We look for a crystal among 15 films that contain gallium with a band gap of 1.50 eV, to within 0.07 eV. Each candidate is calculated separately, using PBEsol in the unnamed code.

The table below lists the mean nearest-neighbour distance of every candidate, as known from earlier calculations.

```
candidate,crystal structure,film,mean nearest-neighbour distance (Å)
GdGaO3(001),C2/m,5.8 Å,1.912
GaPd2Sb(100),–,"7 Å, Sb at the surface",2.517
SrAlGaSe4(101),P4/nbm,9.6 Å,2.450
AlGaSbP(11-20),R3m,4.2 Å,2.381
GaAlP2(010),Pmc2_1,13.3 Å,2.332
GaCuSe2(110),I-42d,9.8 Å,2.361
AlGaIn2As3P(010),Cm,6.2 Å,2.452
HfTiGa2As2(100),C2,8.9 Å,2.632
AlGaIn4As6(010),Cm,6.3 Å,2.538
Ga3Bi2P(100),Imm2,4.2 Å,2.444
GaCdSbSe(11-20),R3m,19.4 Å,2.541
HfGaNi(10-10),P-62m,17.6 Å,2.527
ScGa2InN4(11-20),P3m1,6.7 Å,1.945
Ga2AsN(11-20),R3m,5.4 Å,2.040
Sr2GaSbO6(100),I4/m,11.0 Å,2.034
```

In earlier results for films that contain gallium, the band gap has mostly been smaller where the mean nearest-neighbour distance is larger, so the mean nearest-neighbour distance serves as a guide for picking candidates. The search begins with HfTiGa2As2(100), whose band gap is 0.00 eV. Too low, so we choose a smaller mean nearest-neighbour distance. The next candidate is Ga2AsN(11-20) (2.040 Å), which gives 0.35 eV. The result is below the target. We move to a crystal with a smaller mean nearest-neighbour distance, GdGaO3(001) at 1.912 Å, and obtain 1.86 eV. The linear estimate from the last two results is a mean nearest-neighbour distance of about 1.943 Å. We take ScGa2InN4(11-20), the nearest candidate left with 1.945 Å, and obtain 1.51 eV. Its result is within the tolerance, so the search stops here with this crystal as the answer.